Finding the share of In replaced by Zr that sets the shear modulus of InN (rock salt)

At what share of In replaced by Zr does the shear modulus of InN (rock salt) reach 106.2 GPa, to within 0.7 GPa? We answer this with calculations using PET-MAD-S 1.6 in UPET 0.3.1. It should be borne in mind that the computations are limited to 0, 25, 50, 75 and 100 %.

At 25 % the calculation gives 107.7 GPa. Too high so far. To learn which way the value moves, we add a run at 50 %, which yields 114.9 GPa. The last step went the wrong way, so the next run is on the other side, at 0 %. It gives 105.9 GPa. The value is now close enough to 106.2 GPa, and no further runs are needed. By interpolation between the runs made, the value would equal 106.2 GPa at roughly 4.2 %.

Below, the runs just described are set out in the order in which they were carried out.

| share replaced (%) | shear modulus (GPa) |
|---|---|
| 25 | 107.7 |
| 50 | 114.9 |
| 0 | 105.9 |